Screening films that contain indium for a given band gap

Target: a band gap of 1.01 eV, within 0.04 eV, among 10 films that contain indium. Candidates are computed one by one using LDA in VASP 6.6.1. Earlier calculations give the mean nearest-neighbour distance of each candidate:

| candidate | crystal structure | film | mean nearest-neighbour distance (Å) |
|---|---|---|---|
| In3AsP2(11-20) | P3m1 | 8.3 Å | 2.5206 |
| GaInSbAs(11-20) | P3m1 | 8.5 Å | 2.5322 |
| MgAl2InSi2(100) | Pmn2_1 | 4.0 Å | 2.5239 |
| ScIn3Te4(100) | – | 8 Å, Te at the surface | 2.9106 |
| GaInTe2(11-20) | R-3m | 6.3 Å | 2.7813 |
| AlInO3(11-20) | R3c | 7.7 Å | 1.8927 |
| AlIn2SbAs2(010) | Imm2 | 8.6 Å | 2.5738 |
| GaInSb2(11-20) | R3m | 6.6 Å | 2.6723 |
| Al2Ga2InP5(100) | Imm2 | 7.8 Å | 2.3423 |
| InIrBi(110) | half-Heusler | 6.8 Å | 2.7187 |

Earlier results show that, for films that contain indium, the band gap is mostly smaller when the mean nearest-neighbour distance is larger. This guides which candidate comes next.

For GaInSb2(11-20), the first candidate, the result is 0.00 eV. Below the target, hence Al2Ga2InP5(100) next, whose mean nearest-neighbour distance of 2.3423 Å is smaller. Result: 1.03 eV. The result is within tolerance, so this is the crystal sought, and the search ends after two runs.